### Which of the crystals of three elements has the wanted mean nearest-neighbour distance

We're looking among 12 crystals of three elements for one with a mean nearest-neighbour distance of 2.0181 Å, give or take 0.0200 Å. Each candidate is calculated with PET-MAD-S 1.6 in UPET, one after the other.

The mean atomic mass of every candidate is known in advance, so here it is.

```
candidate          mean atomic mass (u)
LaCoO3 (R-3c)                        49
Ga2SbAs (Pmm2)                       84
MgSnAs2 (R3m)                        73
ZrWN (P4/nmm)                        96
VWN2 (P-3m1)                         66
Li2HfF6 (P-31m)                      34
AlInCu (Fmmm)                        68
ScIn5N6 (P31m)                       59
InBi3N4 (Pm-3m)                     100
NbSbF (R3m)                          78
Li2MgPb (Heusler)                    61
TaVS5 (C2/m)                         56
```

The choice is guided by earlier results for crystals of three elements, in which a higher mean atomic mass mostly came with a larger mean nearest-neighbour distance.

Let's begin with NbSbF. Its mean nearest-neighbour distance is 2.4668 Å.

Too high. We go to a lower mean atomic mass and take LaCoO3, whose mean atomic mass is 49 u. That gives 2.0213 Å.

That meets the target of 2.0181 Å within the tolerance, so this crystal is the answer. The search took two runs.